One at a time, 11 crystals that contain hafnium are calculated with MS2 in GPAW 26.7.0 until one shows a band gap of 0.390 eV, within 0.050 eV. Values of the mean nearest-neighbour distance for all candidates are available from earlier calculations and appear below.

| candidate | structure | mean nearest-neighbour distance (Å) |
|---|---|---|
| ZrHfSe4 | I-4m2 | 2.642 |
| HfC | NiAs type | 2.357 |
| BaHfN2 | P4/nmm | 2.229 |
| HfCo | CsCl type | 2.724 |
| Zr2HfCo6Si6 | C2/m | 2.353 |
| HfC | zinc blende | 2.172 |
| LiHfAlPd | F-43m | 2.718 |
| HfPt2Sn | Heusler | 2.840 |
| HfRu | CsCl type | 2.783 |
| HfO2 | fluorite | 2.186 |
| HfGeO4 | P-4m2 | 1.947 |

For crystals that contain hafnium, earlier results indicate that the band gap is mostly smaller where the mean nearest-neighbour distance is larger. The search uses this as a guide.

1. The search starts with HfGeO4, which gives 1.290 eV.
2. Next, because the value is too high, comes HfC (zinc blende), whose mean nearest-neighbour distance of 2.172 Å is larger. Its result is 0.371 eV.

Since this is within the tolerance of the target value, this crystal is the one that was looked for, found after two runs.